At which biaxial strain in the (100) plane does the strain normal to the plane of WTeO6 (Cmmm) reach 0.554 %, within 0.050 %? I answer this question with calculations using PBEsol in GPAW. Calculations are available only at the following settings: -1.6, -0.8, +0.8 and +1.6 %.

The first run, at +1.6 %, gives −0.474 %. The search has so far produced a value that is too low. As a crystal that is stretched in a plane usually gets thinner across it, the setting to try next is +0.8 %. Its result is −0.246 %.

From the last two runs, a linear estimate puts the target at roughly −2.01 %. At −1.6 %, the nearest available setting, the result is 0.525 %. With this result inside the tolerance, no further runs are needed. The search took three runs.

Every run mentioned above is listed in the next table, in the sequence in which I carried them out.

```
strain (%),normal strain (%)
1.6,-0.474
0.8,-0.246
-1.6,0.525
```